The goal is to find the strain along [110] under uniaxial stress at which the minimum direct gap for Sr2HfSnO6 (I4/m) comes to 4.013 eV, within 0.006 eV. I ran vdW-DF calculations in SIESTA 5.4.2 at several settings. The crystal structures were relaxed beforehand with a different method, PBE. The calculations can only be done at -3, -2, -1 and 0 %. Any answer has to come from that set.

The first run, at 0 %, gives 3.968 eV. Since the first run used an extreme setting and its value was too low, the search can only move one way from there. The next run, with -2 %, gave 4.054 eV. A straight-line fit to the last two runs points to about -1.0 %. The nearest setting is -1 %, with a result of 4.013 eV. Good enough, as it's inside the tolerance, and the search ends there.